The aim was to find the thickness of a film with (100) faces for which BaLi2GeS4 (I-42m) has a band gap of 2.190 eV, to a tolerance of 0.030 eV. Calculations were carried out with PBE in the unnamed code. Runs are available at 6.7, 10, 13.4 and 16.7 Å and at no other settings.

An initial calculation at 10 Å returned 2.265 eV.

The result lies above the target. To establish the trend, a second point was calculated at 16.7 Å, giving 2.095 eV.

The target is enclosed by the results at 10 Å and 16.7 Å. The intermediate setting 13.4 Å was therefore calculated and returned 2.171 eV.

With this value inside the tolerance, the search was concluded.